At what biaxial strain in the (110) plane does the volume per atom of ZnIn4CdO8 (F-43m) reach 13.272 Å³, within 0.030 Å³? Calculations with PBEsol in VASP are used to answer this. Calculations are available only at -1, 0, +1 and +2 %.

The first run, at +1 %, gives 13.493 Å³.

So far the value is too high. The next setting, -1 %, is chosen on the side indicated by the fact that stretching a crystal usually gives it more volume, and it gives 13.221 Å³.

The runs at -1 % and +1 % lie on either side of the target. At 0 %, between them, the value is 13.359 Å³.

The results for -1 % and 0 %, two neighbouring settings, lie on either side of 13.272 Å³ and both miss the tolerance. The best available setting is -1 %, giving 13.221 Å³. By linear interpolation, the target corresponds to approximately -0.6 %.